# Setting the volume per atom of K (fcc) by share of K replaced by Ag

For K (fcc), the share of K replaced by Ag is sought that brings the volume per atom to 20.687 Å³, within 2.000 Å³, using PBEsol calculations in VASP. The accessible settings are limited to 0, 25, 50, 75 and 100 %.

The first run, at 50 %, gives 31.706 Å³. One run cannot show the direction for a value above the target. A run at 100 % is added and gives 16.662 Å³. Drawing a straight line through the last two points puts the target near 87 %. At 75 %, the nearest available setting, the value is 20.982 Å³. This matches the target within the tolerance. The search ends here, after three runs.